The task is to find the share of Se replaced by Te that brings the lattice parameter b of Pb2SeS (R-3m) to 4.35 Å. A deviation of up to 0.01 Å is accepted. We use HSE06 in VASP. The available settings are 0, 25, 50, 75 and 100 %. No others can be used.

At 25 %, the first run yields 4.32 Å. This value is too low. With only one run, the direction is open. A second run at 50 % gives 4.35 Å. The result lies within the tolerance. No further runs are needed.